## Target band gap of AlGaIn2AsP3 (Pmm2): search over the pressure

The aim is to find the pressure at which the band gap of AlGaIn2AsP3 (Pmm2) reaches 0.906 eV within 0.020 eV. Each run uses PBE in CP2K 2026.2. Only the settings 0, 1, 2 and 3 GPa are available for calculation.

The search starts at 0 GPa, which gives 0.767 eV. At the starting setting, which lies at one end of the range, the value came out too low. All remaining candidates lie on one side of this setting. Of these, 1 GPa was run next. Its result is 0.858 eV. The change was in the right direction but too small. A run further on, at 2 GPa, gives 0.944 eV. Between 1 GPa and 2 GPa there is no further setting to try. The results for these two settings enclose the target of 0.906 eV. Neither is close enough to it. The best available choice is 2 GPa, which gives 0.944 eV. A linear estimate puts the target at about 1.6 GPa.